Picking from crystals that contain oxygen by effective electron mass

Here the task is to find, among 13 crystals that contain oxygen, a crystal whose effective electron mass is 0.202 mₑ, with a tolerance of 0.040 mₑ. Each candidate is calculated separately with SCAN, running VASP 6.6.1. Before these calculations, the structures had been relaxed with another method, namely PBEsol.

For each candidate the band gap is already available from earlier calculations. I list them here.

```
candidate                 band gap (eV)
Sr3ZrSn2O9 (Cmmm)                 3.332
MgAs2O6 (C2/m)                    2.713
YAlO3 (cubic perovskite)          3.414
CdSnO3 (C2/m)                     0.886
GeSnO4 (Pnc2)                     1.917
LuGa2InO6 (R3)                    3.149
Mg2GeO4 (P-3m1)                   4.035
BaSrZrTiO6 (Pmmm)                 2.747
Mg2SiO4 (P-3m1)                   5.467
NaScO2 (R-3m)                     4.596
CaLi2SiO4 (I-42m)                 6.120
TaNbB2O8 (I-4m2)                  3.425
HfSnPb2O6 (P4mm)                  2.770
```

For crystals that contain oxygen, I know from earlier results that the effective electron mass mostly rises with the band gap. Where I need a larger effective electron mass, I pick a candidate whose band gap is larger. For YAlO3, the first candidate, I find 0.467 mₑ. Too high, then. I move to LuGa2InO6, whose band gap is smaller at 3.149 eV, and get 0.279 mₑ. Since the value lies above the target, I choose a crystal with a smaller band gap. This is BaSrZrTiO6 (2.747 eV), which gives 0.641 mₑ. The result for BaSrZrTiO6 moved away from the target, against the rule of thumb, so the band gap is not all that matters. I carry on with the search. Since the value lies above the target, I choose a crystal with a smaller band gap. This is GeSnO4 (1.917 eV), which gives 0.204 mₑ. That meets the target 0.202 mₑ within the tolerance, so the search ends with this crystal.